The aim was to find the strain along [010] under uniaxial stress at which the volume per atom of Ta3NbC4 (Cmmm) reached 11.15 Å³, within 0.01 Å³. This was determined by calculations with PBE in VASP. The runs were restricted to the following settings: -3, -2, -1 and 0 %.

The first run, at 0 %, gave 11.24 Å³.

The value so far was too high. Since stretching a crystal usually gives it more volume, the next run used −1 %, which gave 11.16 Å³. This was within the tolerance, and the search ended.